Task: among 13 crystals of space group Pmm2, find one with a mean nearest-neighbour distance of 2.0881 Å, within 0.0400 Å. Each candidate is calculated separately with r2SCAN+D3(BJ) in VASP. Below, the known mean atomic mass of each candidate is listed:

| candidate | mean atomic mass (u) |
|---|---|
| InB3PN3 | 27.53 |
| TaMo3Se8 | 91.71 |
| Pt3MoTe2Se6 | 117.52 |
| GaB3PN3 | 21.89 |
| AlB7Sb8 | 67.30 |
| ZrTaW2S8 | 74.69 |
| TaW2MoSe8 | 106.36 |
| Si3PbC4 | 42.44 |
| VW2MoS8 | 64.25 |
| VMo3Se8 | 80.88 |
| VMo3S8 | 49.61 |
| AlB3PN3 | 16.55 |
| TiW2MoSe8 | 95.27 |

The choice is guided by earlier results for crystals of space group Pmm2, where a larger mean nearest-neighbour distance is mostly found together with a higher mean atomic mass.

First, GaB3PN3 is calculated, giving 1.5462 Å. That is too low, so the next candidate should have a higher mean atomic mass: VW2MoS8, with 64.25 u. It gives 2.3783 Å. From a linear estimate based on the last two results, the target lies near a mean atomic mass of 49.48 u. We take VMo3S8 (49.61 u) and get 2.3762 Å. Too high. A lower mean atomic mass is needed, so InB3PN3 (27.53 u) is next, giving 1.5778 Å. A straight line through the last two results puts the target at a mean atomic mass of about 41.64 u. Among the candidates left, Si3PbC4 comes nearest (42.44 u), and it gives 1.9207 Å. Here the search comes to an end without finding a suitable crystal. Based on the results and on the rule used to choose candidates, a mean atomic mass between 42.44 u and 49.61 u would be needed, but none of the untried candidates has one. For reference, the closest result was for Si3PbC4, at 1.9207 Å.